The task is to find the thickness of a film with (11-20) faces at which the band gap of CdTe (wurtzite) reaches 2.67 eV, within 0.03 eV. We answer this with PBE0@PBE calculations in GPAW 26.7.0. All structures used here were first relaxed with r2SCAN. Runs can only be done at the following settings: 6.9, 9.2, 11.5 and 13.8 Å.

At 9.2 Å, our first calculation gives 2.97 eV. Too high so far. To see which way the value moves, we try 11.5 Å and get 2.81 eV. The direction was right but the step was too small. Going on to 13.8 Å, we get 2.67 eV. This is within the tolerance of the target, so the search stops here.